**Tuning the maximum zone-centre phonon frequency without LO shift of VF2 (rutile) by biaxial strain in the (001) plane**

For VF2 (rutile), the biaxial strain in the (001) plane is sought at which the maximum zone-centre phonon frequency without LO shift equals 466.36 cm⁻¹ within a tolerance of 1.00 cm⁻¹. The calculations use PBE in VASP. At settings other than -1, -0.5, 0, +0.5 and +1 %, no runs could be done.

A first run is made at 0 %. It gives 455.12 cm⁻¹. This value is too low. Since a single run does not indicate in which direction to proceed, a second run is made at +1 %. It gives 443.85 cm⁻¹. A straight line fitted through the two latest points meets the target near -1.00 %. The closest setting available, -1 %, yields 466.47 cm⁻¹. This result is close enough to the target of 466.36 cm⁻¹, so the search stops here, after three runs in total.